### Matching a wanted density among crystals of space group Pmmm

Using PBE in VASP, I searched 10 crystals of space group Pmmm for a density of 9.0 g/cm³, within 0.3 g/cm³, one calculation at a time.

Here is the mean atomic mass of each candidate, known in advance:

```json
[
  {"candidate": "ZnInCuSb2", "mean atomic mass (u)": 97.45},
  {"candidate": "Ta3NbP4", "mean atomic mass (u)": 94.96},
  {"candidate": "CoNiCuPt", "mean atomic mass (u)": 94.06},
  {"candidate": "ZrTaSiGe", "mean atomic mass (u)": 93.22},
  {"candidate": "MgCoO2", "mean atomic mass (u)": 28.81},
  {"candidate": "ScNbB4", "mean atomic mass (u)": 30.18},
  {"candidate": "MgZnSn2O4", "mean atomic mass (u)": 48.89},
  {"candidate": "FePd2Pt3", "mean atomic mass (u)": 142.32},
  {"candidate": "Hf2SiGeTe8", "mean atomic mass (u)": 123.21},
  {"candidate": "TiCoPtRu", "mean atomic mass (u)": 100.74}
]
```

To pick the next candidate, I leaned on a pattern seen in earlier results for crystals of space group Pmmm: where the mean atomic mass is higher, the density is mostly higher as well.

First up is ScNbB4, with a density of 5.3 g/cm³.

Since the value is too low, I chose MgZnSn2O4, with a mean atomic mass of 48.89 u, which is higher. The result is 5.8 g/cm³.

The result is below the target, so I picked ZrTaSiGe, whose mean atomic mass is higher at 93.22 u. It gives 8.8 g/cm³.

That value is what I was looking for, so the search ends with this crystal.